Our target is a density of 7.446 g/cm³ for Gd2PSe (R-3m), with a tolerance of 0.006 g/cm³. The quantity to vary is the biaxial strain in the (0001) plane. Calculations are done with PBEsol in VASP. The allowed settings are 0, +0.5, +1 and +1.5 %, and no others.

Start with a run at 0 %. This gives 7.577 g/cm³. We have a value that is too high. It is known that stretching a crystal usually lowers its density. That points the search toward +1 %. With +1 % we obtain 7.494 g/cm³.

The linear estimate is +1.58 %. Of the available settings, +1.5 % is nearest. It yields 7.450 g/cm³. The result agrees with the target 7.446 g/cm³ within the tolerance. We stop after three runs.